The in-plane stress of NbReWMoS8 (Pmm2) depends on the biaxial strain in the (010) plane. Target: -2.82 GPa, tolerance 0.50 GPa. Each run is an r2SCAN+D3(BJ) calculation in VASP. The calculations cover -2, -1, +1 and +2 %. No other settings are available.

The first run is at -2 %. It gives -5.26 GPa.

The value so far is too low. Since more stretching needs more tensile stress, the next setting is +1 %. It gives 2.54 GPa.

The last two points, joined by a straight line, hit the target near -1.1 %. Next run: -1 %. Result: -2.61 GPa.

That meets the target of -2.82 GPa within the tolerance. No further runs are needed.